Finding the strain along [010] under uniaxial stress that gives TiSi2O6 (C2) the wanted uniaxial stress

We want the strain along [010] under uniaxial stress at which TiSi2O6 (C2) has a uniaxial stress of 1.2 GPa, within 0.1 GPa. The calculations for this are done with LAK in VASP 6.6.1. The available settings are -2, -1, +1 and +2 %, and runs can only be done at these values.

For a start, we try +1 %, which gives 0.5 GPa. The value so far is too low. Since more stretching needs more tensile stress, the next run uses +2 %, and it gives 1.2 GPa. That is close enough to the target of 1.2 GPa, so the search stops here after two runs.